## Matching a wanted bulk modulus within a set of crystals that contain boron

We looked for a crystal with a bulk modulus of 140.1 GPa, within 7.0 GPa, among 11 crystals that contain boron. Each candidate was calculated in turn with PBEsol in the unnamed plane-wave code. The table below lists the formation energy of the candidates, taken from earlier calculations.

| candidate | structure | formation energy (eV/atom) |
|---|---|---|
| AlB3As2P2 | R3m | -0.0779 |
| Al2Ga3BN6 | P3m1 | -0.8632 |
| RuOsB4 | Pmm2 | -0.2845 |
| CaB3C3 | R3m | 0.0372 |
| SnB3 | R-3m | 0.5293 |
| AlBP2 | P-4m2 | -0.2506 |
| TiTaB2 | P4/mmm | -0.5577 |
| GaIn2B5N8 | Pm | -0.4379 |
| Al2GaB2As5 | Imm2 | -0.0839 |
| WB3 | R-3m | -0.3263 |
| ThVB4 | Cmmm | -0.7097 |

In choosing among the candidates, use was made of earlier results for crystals that contain boron: those with a higher formation energy had mostly shown a lower bulk modulus. The first crystal calculated was RuOsB4. Its bulk modulus came out at 317.1 GPa. The result exceeded the target, and a candidate with a higher formation energy was chosen, SnB3 at 0.5293 eV/atom. This gave 134.1 GPa. With this, the crystal in question had been found, and the search concluded.